Out of 11 films with (0001) faces that contain silicon, which one has an ionisation energy of 4.8 eV (within 0.1 eV)? To find out, we calculated the ionisation energy for the candidates one after the other, using PBE in Quantum ESPRESSO.

Here are the band gaps of all the candidates, as found in earlier calculations.

```
candidate         crystal structure                    film  band gap (eV)
Si15Sb2N18(0001)                  –  7 Å, Sb at the surface           1.49
SiO2(0001)                   P3_221                   7.4 Å           3.51
SiSn(0001)                    P-6m2         7.0 Å, H-capped           0.41
Si3N4(0001)                       –   7 Å, N at the surface           1.88
Si(0001)                   P6_3/mmc         6.3 Å, H-capped           1.22
Si2SeO3(0001)                     –  7 Å, Se at the surface           2.33
Si15P2N18(0001)                   –   7 Å, P at the surface           1.47
MgSiO3(0001)                    R-3                  13.7 Å           3.99
SiGe(0001)                     R-3m        12.9 Å, H-capped           0.99
Si2SO3(0001)                      –   7 Å, S at the surface           2.81
Mg2TiSiO6(0001)                   –  9 Å, Si at the surface           3.44
```

For films with (0001) faces that contain silicon, a larger band gap usually goes along with a higher ionisation energy, based on earlier results. This helped us choose the next candidate.

First we calculated SiSn(0001): 4.6 eV. That falls short of the target. Moving to a larger band gap, we tried SiGe(0001) at 0.99 eV, which gives 4.6 eV. This is too low, so next we tried a crystal with a larger band gap: Si(0001), whose band gap is 1.22 eV. It gives 4.8 eV. This crystal fits the target of 4.8 eV, and the search ends after three runs.